## MgHgSe2 (R3m): adjusting the biaxial strain in the (0001) plane to match a given minimum direct gap

Here is a search problem. For MgHgSe2 (R3m), at which biaxial strain in the (0001) plane does the minimum direct gap come to 0.407 eV within 0.003 eV? The runs use vdW-DF-C09 in SIESTA. Keep in mind that results can be obtained for -1.6, -0.8, 0, +0.8 and +1.6 % only, so those are the settings we can check.

At 0 %, the first calculation gives 0.384 eV. Too low so far. To see which way the value moves, we make a second run at -1.6 %, which gives 0.407 eV. We are within the tolerance now, and the search stops.